### A target maximum zone-centre phonon frequency without LO shift among crystals of space group Fd-3m that contain oxygen

The aim is a maximum zone-centre phonon frequency without LO shift of 443 cm⁻¹, within 10 cm⁻¹, among 11 crystals of space group Fd-3m that contain oxygen. Each candidate gets its own PBE calculation in the unnamed code. Mean nearest-neighbour distances for each candidate, from earlier calculations:

| candidate | mean nearest-neighbour distance (Å) |
|---|---|
| LiReO4 | 1.7982 |
| CsS2O6 | 1.8997 |
| CsSe2O6 | 2.0216 |
| LiTe2O6 | 2.1271 |
| CsTe2O6 | 2.1422 |
| RbTe2O6 | 2.1363 |
| AgPO3 | 1.8761 |
| In3O4 | 2.2273 |
| La2Si2O7 | 1.9752 |
| KTe2O6 | 2.1329 |
| NaTe2O6 | 2.1286 |

Previous data on crystals of space group Fd-3m that contain oxygen link a larger mean nearest-neighbour distance to a lower maximum zone-centre phonon frequency without LO shift in most cases, and that steers which candidate comes next.

1. A first calculation on CsTe2O6 returns 527 cm⁻¹.
2. With the value too high, In3O4 comes next for its larger mean nearest-neighbour distance of 2.2273 Å, and it gives 436 cm⁻¹.

That matches the target within tolerance, and the search ends with this crystal.